Adjusting the biaxial strain in the (001) plane to set the density of Ba2I2O (Ibam)

We sought the biaxial strain in the (001) plane at which the density of Ba2I2O (Ibam) reaches 5.00 g/cm³, within 0.01 g/cm³, using PBE calculations in Quantum ESPRESSO. Runs can be carried out only at -2.25, -1.5, -0.75 and 0 %, with no intermediate settings.

We began at 0 %, which yields 4.83 g/cm³. It is known that stretching a crystal usually lowers its density. As the value reached so far is too low, the search moves to the side this points to, where -0.75 % gives 4.88 g/cm³. A straight line through the last two runs reaches the target at about -2.55 %. The nearest available setting is -2.25 %, which gives 5.00 g/cm³. This agrees with the target of 5.00 g/cm³ within the tolerance, and the search therefore ends here.